### Thickness of a film with (11-20) faces and the work function of TaN (WC type)

The target was a work function of 4.580 eV, within 0.007 eV, for TaN (WC type), to be reached by choosing the thickness of a film with (11-20) faces. The calculations were done with r2SCAN in GPAW. Runs were possible only at 4.4, 5.9, 7.3 and 8.8 Å.

The first calculation was done at 7.3 Å and gave 4.562 eV.

Since the result was too low and a single run did not show the direction, 8.8 Å was tried next. The value there was 4.580 eV. Since this lay within the tolerance, the search was complete.